Using the biaxial strain in the (0001) plane to bring the band gap of CdZnS2 (P3m1) to a chosen value

The question was at which biaxial strain in the (0001) plane the band gap of CdZnS2 (P3m1) would reach 1.247 eV, within 0.008 eV, and we answered it with PBE+D3(BJ) calculations in GPAW 26.7.0. The structures we used had already been relaxed with PBE, a different method from the one used here. Only the settings -4.5, -3, -1.5 and 0 % are admissible for the calculations.

The first run, at 0 %, gave 1.262 eV. That first run, at the outermost setting, gave a value that was too high. Nothing lay past it, so we went the other way to -1.5 %, and the result was 1.223 eV. We had bracketed 1.247 eV between the neighbouring settings -1.5 % and 0 %, but both results missed it by more than the tolerance. 0 % was the closer, with 1.262 eV. If we drew a straight line between the two, it met the target at around -0.6 %.